### Screening crystals that contain selenium for a target minimum direct gap

Which of 10 crystals that contain selenium has a minimum direct gap of 2.5 eV, to within 0.1 eV? We calculate the minimum direct gap for one candidate at a time, using G0W0@r2SCAN in VASP. Before these calculations, the crystal structures were relaxed with a different method, r2SCAN+D3(BJ).

Before we start, here is the mean atomic mass of each candidate, which is known in advance.

| candidate | mean atomic mass (u) |
|---|---|
| AlSe (P6_3mc) | 52.98 |
| Al2TeSe (R3m) | 65.13 |
| In2TeSe (R3m) | 109.05 |
| Zr3SeS5 (R3) | 56.99 |
| GaSe (P6_3mc) | 74.35 |
| Ga2TeSe (R3m) | 86.50 |
| Ga2TeSe (P-3m1) | 86.50 |
| Sn3SeS5 (R3) | 66.16 |
| Al2TeSe (P-3m1) | 65.13 |
| GaInSeS2 (Cmc2_1) | 65.53 |

We can use earlier results for crystals that contain selenium here: those with a higher mean atomic mass mostly have a smaller minimum direct gap, so this guides the choice.

1. Our first calculation is for Ga2TeSe (P-3m1), and it gives 1.6 eV.
2. Too low. Following the rule of thumb, we move to a lower mean atomic mass and try Sn3SeS5 (66.16 u), which gives 2.5 eV.

That falls within the tolerance, so the search among the crystals is complete.